**Setting the lattice parameter c of GaN (P4_2/mnm) through the choice of share of Ga replaced by Al**

Calculations with HSE06 in the unnamed code determine at which share of Ga replaced by Al the lattice parameter c of GaN (P4_2/mnm) reaches 3.120 Å within 0.004 Å. Runs exist for 0, 25, 50, 75 and 100 % and for no other setting.

We start at 25 %, which gives 3.162 Å. This exceeds the target, and a single point does not show which way to move. A run at 0 % gives 3.182 Å. From a straight line through the last two results, the target lies at about 77 %. We run at 75 %, the nearest setting available, and obtain 3.119 Å. The result matches the target of 3.120 Å within tolerance, and no further runs are needed.

For reference, the complete sequence of runs is tabulated below.

```
share replaced (%)  c (Å)
25                  3.162
0                   3.182
75                  3.119
```